**Which pressure brings TiWC (P3m1) to the wanted mean nearest-neighbour distance**

Here is how I looked for the pressure that brings the mean nearest-neighbour distance of TiWC (P3m1) to 2.1087 Å, within 0.0010 Å. All runs used r2SCAN in VASP. Keep in mind that the calculations can only be done at 0, 2.5, 5 and 10 GPa.

I started at 0 GPa, which gave 2.1195 Å. With the current value too high, and given that pressure usually brings the atoms closer together, the sensible next step was 2.5 GPa. It produced 2.1139 Å. The last two runs, joined by a straight line, point to roughly 4.8 GPa. I used 5 GPa, the closest available, and it gave 2.1086 Å. Since that falls inside the tolerance, no further runs were needed. In total it took three runs.